Question: at which biaxial strain in the (001) plane does the density of states near the Fermi level of Mn6NiPtN2 (P4/mmm) come to 1.201 states/eV per atom, within 0.006 states/eV per atom? I answer it with LDA calculations in VASP. Runs are possible at -2.4, -1.2, 0, +1.2 and +2.4 % only.

First run, at 0 %: 1.170 states/eV per atom. The result is too low. With only one point I do not know which way to move, so I run +1.2 %: 1.203 states/eV per atom. That is within the tolerance, so I stop here. By interpolation, I estimate 1.201 states/eV per atom at about +1.13 %.